Target: a formation energy of −0.42 eV/atom ± 0.09 eV/atom, sought among 10 crystals that contain zinc. Each candidate is a separate PBE calculation in VASP. The candidates and their mean nearest-neighbour distances, as obtained in earlier calculations, are as follows:

```json
[
  {"candidate": "ZnSnO3", "structure": "R32", "mean nearest-neighbour distance (Å)": 2.06},
  {"candidate": "Zn5CdSe2S4", "structure": "P3m1", "mean nearest-neighbour distance (Å)": 2.39},
  {"candidate": "Zn2NiHg", "structure": "P4/mmm", "mean nearest-neighbour distance (Å)": 2.62},
  {"candidate": "ZnCdHgS3", "structure": "P3m1", "mean nearest-neighbour distance (Å)": 2.47},
  {"candidate": "ZnSnO3", "structure": "Cm", "mean nearest-neighbour distance (Å)": 1.99},
  {"candidate": "Ca8ZnSnO10", "structure": "R-3m", "mean nearest-neighbour distance (Å)": 2.39},
  {"candidate": "ZnCd2Te3", "structure": "P3m1", "mean nearest-neighbour distance (Å)": 2.77},
  {"candidate": "Zn7HgSe8", "structure": "Pm", "mean nearest-neighbour distance (Å)": 2.50},
  {"candidate": "EuZnSe2", "structure": "R-3m", "mean nearest-neighbour distance (Å)": 2.83},
  {"candidate": "MgZnAl4O8", "structure": "Cm", "mean nearest-neighbour distance (Å)": 1.91}
]
```

Earlier work on crystals that contain zinc suggests that their mean nearest-neighbour distances and formation energies mostly rise together, a larger mean nearest-neighbour distance going with a higher formation energy. That guided the selection here.

Starting with MgZnAl4O8, the calculated formation energy is −2.66 eV/atom.

With the result too low, the next choice is ZnCd2Te3, which has a larger mean nearest-neighbour distance (2.77 Å). The calculation gives −0.44 eV/atom.

The search ends with this crystal, whose result is within the tolerance.